Strain normal to the plane of Ba2LaTaO6 (R-3) as a function of biaxial strain in the (10-10) plane

Goal: find the biaxial strain in the (10-10) plane at which Ba2LaTaO6 (R-3) has a strain normal to the plane of -2.7 %, within 0.3 %. We use HSE06 calculations in the unnamed code. Values are available at -2.4, -1.2, +1.2 and +2.4 %. Other settings have no entries.

We start at +1.2 %. This gives -1.4 %. The value so far is too high. Since a crystal that is stretched in a plane usually gets thinner across it, the next run uses +2.4 %. It gives -2.9 %. That is within the tolerance. In total the search took two runs. An interpolation between the runs gives exactly -2.7 % at about +2.24 %.